Finding the biaxial strain in the (001) plane that gives Sb2S3 (Pnma) a target band gap

At which biaxial strain in the (001) plane does the band gap of Sb2S3 (Pnma) reach 1.46 eV, within 0.01 eV? Calculations with r2SCAN+D3(BJ) in the unnamed code answer this. Calculations are available only at the following settings: 0, +1.5, +3 and +4.5 %.

The first run, at 0 %, gives 1.49 eV. Starting at an extreme setting gave a value above the target. The remaining candidates therefore all lie on one side, and +3 % is tried next. The result is 1.33 eV. Since the target falls between the runs at 0 % and +3 %, we try +1.5 %, between them, and obtain 1.46 eV. This lies within the tolerance of the target, so the search ends after three runs.